Question: what pressure gives Li2O (antifluorite) a lattice parameter a of 4.519 Å, within 0.010 Å? The runs below use PBEsol as implemented in GPAW 26.7.0. Available settings: 0, 4, 8, 12 and 16 GPa. Calculations at other settings are not possible.

At 16 GPa, the result is 4.428 Å. Result so far: too low. It is known that pressure usually shortens the lattice parameters, which points to 8 GPa. That run gives 4.521 Å. This result lies within the tolerance of the target, and I stop after two runs.